## ZnS (zinc blende): shear strain between [001] and [110] required for a target mean nearest-neighbour distance

At which shear strain between [001] and [110] does the mean nearest-neighbour distance of ZnS (zinc blende) come to 2.311 Å, within 0.001 Å? This is determined with PET-MAD-S 1.6+D3(BJ) in UPET. Calculations are available only at 0, +1.2, +2.4 and +3.6 %.

A first run at 0 % gives 2.322 Å. With the first run at an end of the range and its value too high, the remaining candidates all lie on one side. +2.4 % comes next and yields 2.315 Å. A linear estimate from the last two runs puts the target at about +3.8 %. The nearest setting available is +3.6 %, which gives 2.311 Å. This meets the target within tolerance, which ends the search.